The pressure is sought at which the lattice parameter c of HfPtTe4 (P2/m) comes to 6.7440 Å, to within 0.0060 Å. Runs use r2SCAN+D3(BJ) with the unnamed code. The answer is limited to the computed settings, which are 0, 1, 2 and 4 GPa.

Starting at 4 GPa, the run gives 6.6193 Å. The value so far is too low. Since pressure usually shortens the lattice parameters, the next run uses 1 GPa, which gives 6.7095 Å. A straight line through the last two runs reaches the target at about −0.1 GPa. The nearest available setting, 0 GPa, gives 6.7421 Å. With this run the target of 6.7440 Å is reached within the tolerance, after three runs in all.